# Search over share of Ga replaced by Al for a target lattice parameter a of GaP (zinc blende)

I searched for the share of Ga replaced by Al that gave GaP (zinc blende) a lattice parameter a of 5.469 Å within 0.001 Å, calculating each setting with r2SCAN in VASP. I was limited to runs at 0, 25, 50, 75 and 100 %, so no intermediate settings were tried.

At 50 %, the first result was 5.465 Å. This was too low. With only one result I could not tell which way to move, so the second run was at 0 %, giving 5.454 Å. A straight line through the last two runs reached the target at about 68 %. The nearest available setting was 75 %, which gave 5.469 Å. At 75 % the result was 5.469 Å, which met the target of 5.469 Å. That made three runs altogether.